Which thickness of a film with (100) faces gives NbMnGe4 (C2/m) a density of states near the Fermi level of 0.49 states/eV per atom, allowing 0.01 states/eV per atom? The answer comes from calculations with PBE, run in the unnamed plane-wave code. Runs can only be done at 4.2, 8.4, 12.6 and 16.8 Å. Nothing in between is available.

A first run at 4.2 Å gives a value of 0.75 states/eV per atom. With the first run at an extreme setting giving too high a value, there was only one way to go, and 12.6 Å was run next, giving 0.57 states/eV per atom.

The last step went the right way but not far enough, so the next run is at 16.8 Å. It gives 0.49 states/eV per atom. This meets the tolerance, which ends the search after three runs.

Each run described in this section is given in the table, ordered by when it was made.

```
thickness (Å),DOS within 0.2 eV of the Fermi level (states/eV per atom)
4.2,0.75
12.6,0.57
16.8,0.49
```